The question is which of 14 crystals of two elements has a minimum direct gap of 2.7 eV, within 0.1 eV. We calculate the minimum direct gap with r2SCAN in the unnamed code, one candidate at a time. Previous calculations supply the formation energy of each candidate. They are summarised in the following table.

| candidate | structure | formation energy (eV/atom) |
|---|---|---|
| SnC | P3m1 | 0.69 |
| Y2Se3 | Immm | -2.20 |
| TiO2 | P3_121 | -3.19 |
| SiSn | wurtzite | 0.16 |
| FeTe2 | Pnnm | -0.07 |
| BaS | rock salt | -2.45 |
| ZrS2 | Pca2_1 | -1.73 |
| Mg2Ge | antifluorite | -0.35 |
| Ta2O5 | Cmmm | -3.07 |
| MgS | P6_3mc | -1.67 |
| FeF2 | P4_2/mnm | -2.37 |
| SiO2 | I-42d | -3.02 |
| Sn3N4 | P31c | 0.21 |
| NbO2 | I4_1/a | -2.79 |

Earlier results for crystals of two elements show that those with a higher formation energy mostly have a smaller minimum direct gap. We use this to guide the choice of candidates.

The search begins with TiO2, with a minimum direct gap of 4.0 eV. Since the value is too high, we picked Y2Se3, which has a higher formation energy of -2.20 eV/atom. The result is 2.2 eV. A straight line through the last two results puts the target at a formation energy of about -2.48 eV/atom. Of the remaining candidates, BaS (-2.45 eV/atom) comes nearest, and it gives 2.7 eV. That matches the target of 2.7 eV within the tolerance, and the search ends after three runs.